Calculations with VASP at the PBEsol level are applied to 14 crystals of three elements, one at a time, to find a crystal whose density is 6.6 g/cm³ within 0.2 g/cm³.

The table below gives the mean atomic mass of each candidate, which is known beforehand.

| candidate | mean atomic mass (u) |
|---|---|
| CsScCl4 (P4_2/nmc) | 53 |
| Sr3SeO2 (P-3m1) | 62 |
| InB3P4 (I-42m) | 34 |
| MgSiO3 (R-3c) | 20 |
| GePb5C2 (R3m) | 142 |
| La2MgO4 (I4/mmm) | 52 |
| Na2PdI6 (Fm-3m) | 102 |
| CaPd2Ge2 (I4/mmm) | 80 |
| Cs2HfCl6 (Fm-3m) | 73 |
| Pd4Si3Ge (Pm) | 73 |
| ZnCdO2 (I4_1/amd) | 52 |
| Zn3Sb2O8 (P2_1/c) | 44 |
| In2TeSe (R-3m) | 109 |
| K2CdCl4 (I4/mmm) | 47 |

Earlier results for crystals of three elements point to a common trend: where the mean atomic mass is higher, the density is mostly higher as well. This relation guided the choice of candidates.

The first candidate is K2CdCl4, whose density comes out as 2.7 g/cm³. As the result falls short of the target, the search turns to a crystal with a higher mean atomic mass, namely In2TeSe (109 u), and obtains 6.8 g/cm³. This crystal is therefore the one that was sought, and the search ended there.